## Change in volume per atom among cadmium-doped crystals

The question addressed here is which of 15 cadmium-doped crystals has a change in volume per atom of -0.7 %, within 0.1 %. The change in volume per atom is calculated for one candidate at a time with PBE in VASP. Earlier calculations provide the distance to the site's neighbours of each candidate, as listed in the following table.

| candidate | crystal structure | defect | mean distance to neighbours (Å) |
|---|---|---|---|
| GaAlSb2 | Cm | Cd-doped, −1.5% biaxial strain in the (11-20) plane, cell of 32 atoms | 2.7739 |
| AlGaIn2N4 | I-4 | Cd-doped, cell of 32 atoms | 2.2250 |
| Al4W | Cm | Cd-doped, cell of 30 atoms | 2.8482 |
| LiNbO3 | R-3 | Cd-doped, cell of 40 atoms | 2.3138 |
| GaIn5As4P2 | Pm | Cd-doped, cell of 24 atoms | 2.6288 |
| ZnHg2Te3 | Imm2 | Cd-doped, cell of 30 atoms | 2.8604 |
| ZnHgS2 | Cm | Cd-doped, cell of 36 atoms | 2.5873 |
| GaPt | P2_13 | Cd-doped, cell of 32 atoms | 2.7957 |
| ZnBeO2 | P3m1 | Cd-doped, cell of 36 atoms | 2.1293 |
| LiTlPd2 | I4/mmm | Cd-doped, cell of 32 atoms | 2.8469 |
| Sc2GaIn3N6 | P4mm | Cd-doped, cell of 48 atoms | 2.4319 |
| Sc3GaN4 | Pmm2 | Cd-doped, cell of 32 atoms | 2.3401 |
| LiAg2AsO4 | I-42m | Cd-doped, cell of 32 atoms | 2.3181 |
| LaYAlGaO6 | R3 | Cd-doped, cell of 40 atoms | 2.1994 |
| TlBi2 | P6/mmm | Cd-doped, cell of 36 atoms | 3.6469 |

Prior results for cadmium-doped crystals suggest that the change in volume per atom is mostly smaller where the distance to the site's neighbours is larger, and the search makes use of this relation.

For Cd-doped AlGaIn2N4, the first candidate, the change in volume per atom is found to be 2.4 %. As the result is too high, Cd-doped ZnHg2Te3 is chosen next, its distance to the site's neighbours of 2.8604 Å being larger. It produces 1.4 %. This result is too high, so a crystal with a larger distance to the site's neighbours is taken next: Cd-doped TlBi2, whose distance to the site's neighbours is 3.6469 Å. It gives -0.7 %. The value lies within the tolerance of the target, and the crystal sought has been identified after three runs.